# Solving for the pressure at which LaAu (Cmcm) reaches a target density

We seek the pressure at which LaAu (Cmcm) has a density of 9.985 g/cm³, within 0.020 g/cm³. The calculations use SevenNet-l3i5 in SevenNet. The available settings are 0, 0.5, 1 and 2 GPa. No others can be used.

At 0 GPa, the first run yields 9.911 g/cm³. The value so far is too low. We know that pressure raises the density. The next setting is therefore 1 GPa. It gives 10.075 g/cm³.

A straight line through the last two runs reaches the target at about 0.45 GPa. The nearest available setting is 0.5 GPa. It gives 9.994 g/cm³. That lies within the tolerance. The search took three runs.